Calculations with HSE06 in the unnamed plane-wave code were used to determine the biaxial strain in the (001) plane at which the band gap of Ba2HfTiO6 (P4/mmm) reaches 3.260 eV, within 0.006 eV. No settings other than -1.5, -0.75, 0, +0.75 and +1.5 % were considered in the calculations.

First, a run at 0 % is performed, giving 3.336 eV. As the value is too high and a single run gives no direction, a further run at +0.75 % is required. It gives 3.297 eV. A linear estimate through the last two results gives about +1.46 %. The closest available setting, +1.5 %, is used next and yields 3.259 eV. The deviation from the target is within the tolerance. The search was therefore closed.